Choosing biaxial strain in its plane to set the electron affinity of GeAsSe (single layer)

Question: what biaxial strain in its plane gives GeAsSe (single layer) an electron affinity of 3.51 eV, within 0.02 eV? The runs below use HSE06+D3(BJ) as implemented in VASP. I used structures that had already been relaxed with PBEsol. Available settings: 0, +1, +2 and +3 %. Calculations at other settings are not possible.

The first run, at 0 %, gives 3.43 eV.

My first run used the setting at one end of the range, and its result came out too low. That leaves only settings on one side, so I ran +1 % next, which gives 3.51 eV. This meets the target within the tolerance, which ends the search after two runs.